Finding the biaxial strain in the (010) plane that gives Fe3Co2Ni2 (Cm) the wanted density

The aim is to locate the biaxial strain in the (010) plane for which Fe3Co2Ni2 (Cm) has a density of 8.02 g/cm³, accurate to 0.02 g/cm³, and MACE 0.3.16 calculations at the MACE-MPA-0 level serve this purpose. Only the settings 0, +1.5, +3 and +4.5 % are accessible to the calculations, which restricts the comparison to these points.

The search begins at +4.5 %, where the result is 7.88 g/cm³.
The result so far was too low, and since stretching a crystal usually lowers its density, the next run used +3 %, which gave 8.01 g/cm³.
This value is within the tolerance of the target, so no further runs were needed, and the search was complete after two runs.